This search varies the share of Ti replaced by V for TiS2 (rutile). The target is a volume per atom of 17.121 Å³, give or take 0.100 Å³. The calculations use MACE-MPA-0 in MACE 0.3.16. Runs are possible only at 0, 25, 50, 75 and 100 %.

First run: at 0 %, the value is 19.615 Å³.

The first run sat at the edge of the available settings. Its value came out too high. All remaining candidates lie on one side, and 50 % is next. It yields 18.411 Å³.

The value moved toward the target but did not reach it. A run further on, at 75 %, gives 17.817 Å³.

Not far enough yet. Continuing in the same direction to 100 % gives 17.164 Å³.

This falls within the tolerance of the target value, 17.121 Å³. The search ends after four runs.